Target for this search: a transverse speed of sound of 2.524 km/s, within 0.050 km/s, among 11 crystals that contain copper. The candidates are calculated one by one with PET-OMat-S in UPET. The mean atomic mass is already known for every candidate and is listed below.

\begin{tabular}{lrr}
\hline
candidate & structure & mean atomic mass (u) \\
\hline
CoCuAg2 & Pmm2 & 84.6 \\
CuRhSbAs & P3m1 & 90.8 \\
GaCuHg2Se4 & I-4 & 106.3 \\
Cu2SO & R-3m & 43.8 \\
Co4NiCu5 & Cm & 61.2 \\
MnNi2Cu2 & I4/mmm & 59.9 \\
FeCu5Sn6 & R-3 & 90.5 \\
In3Cu4Sn & Pmm2 & 89.7 \\
Ti2Al2Cu3Ag & Pm & 56.0 \\
InCuAg4Sn2 & Pm & 105.9 \\
Mg3Cu3As4 & P-43m & 56.3 \\
\hline
\end{tabular}

Among crystals that contain copper, a higher mean atomic mass has in earlier results mostly gone with a lower transverse speed of sound, and the selection is made accordingly.

For Cu2SO, the first candidate, the calculation gave 2.613 km/s.

Too high. Following the rule of thumb, Ti2Al2Cu3Ag was chosen next for its higher mean atomic mass of 56.0 u, and it gave 2.536 km/s.

The result matches the target of 2.524 km/s, so this is the crystal that was looked for. The search took two runs.